Given 12 crystals that contain selenium, we look for one whose density of states near the Fermi level equals 0.153 states/eV per atom within 0.030 states/eV per atom, calculating candidates one by one with PBEsol in SIESTA.

The table lists the mean nearest-neighbour distance of every candidate, taken from earlier calculations.

| candidate | structure | mean nearest-neighbour distance (Å) |
|---|---|---|
| Zn2SeS | P4/mmm | 2.59 |
| ZnPb2TeSe2 | Immm | 2.88 |
| V2TeSe | P-6m2 | 2.66 |
| ZrSe | NiAs type | 2.74 |
| NiCuSe2 | P3m1 | 2.32 |
| RbGaSeO | Pmm2 | 2.26 |
| NaNiSe2 | C2/c | 2.51 |
| CuPtSeO | R3m | 2.07 |
| TiSe | NiAs type | 2.59 |
| Sc2GeSe | R-3m | 2.70 |
| CdSnTeSe | R3m | 2.94 |
| GeBi2Te2Se2 | R-3m | 2.93 |

In earlier results for crystals that contain selenium, crystals with a larger mean nearest-neighbour distance mostly have a lower density of states near the Fermi level. This rule, which applies to crystals that contain selenium, directs the search.

The first candidate is NaNiSe2. Its density of states near the Fermi level comes out as 0.720 states/eV per atom. This result is too high. A crystal with a larger mean nearest-neighbour distance is tried next. That is CdSnTeSe, with a mean nearest-neighbour distance of 2.94 Å. It gives 0.149 states/eV per atom. The condition is satisfied, and the search is complete after two runs.